Finding the biaxial strain in the (001) plane that gives VCrH (Cm) a chosen Fermi velocity

For VCrH (Cm), which biaxial strain in the (001) plane gives a Fermi velocity of 2.904 ×10⁵ m/s, within 0.006 ×10⁵ m/s? We answer this with calculations in Quantum ESPRESSO, using PBE. A run may be requested at 0, +1.5, +3 and +4.5 %, but not at any other setting.

We begin at +3 %, which gives 2.922 ×10⁵ m/s. The value is too high. A single run cannot tell us in which direction to move, so we try +4.5 % next, which gives 2.925 ×10⁵ m/s. Since the last step took us the wrong way, the next run is on the other side, at 0 %. It yields 2.810 ×10⁵ m/s. One result at 0 % and another at +3 % lie on either side of the target, so we take +1.5 %, which lies between them. The result is 2.907 ×10⁵ m/s. This is within the tolerance of the target, and the search is complete. If we interpolate between the runs, the value of exactly 2.904 ×10⁵ m/s corresponds to about +1.45 %.